**Target pressure for AlN (zinc blende): a search over the volume per atom**

This section describes how I searched for the volume per atom at which the pressure of AlN (zinc blende) equals -1 GPa within 1 GPa, with calculations at the HF level in VASP. Only 10.001, 10.43, 10.626 and 11.042 Å³ can be used as settings.

I started at 10.001 Å³, which gives 8 GPa. I found the value to be too high. As a smaller volume means a higher pressure, the next setting to try was 10.43 Å³, and it gave -2 GPa. This is within the tolerance of the target, so I stopped the search here.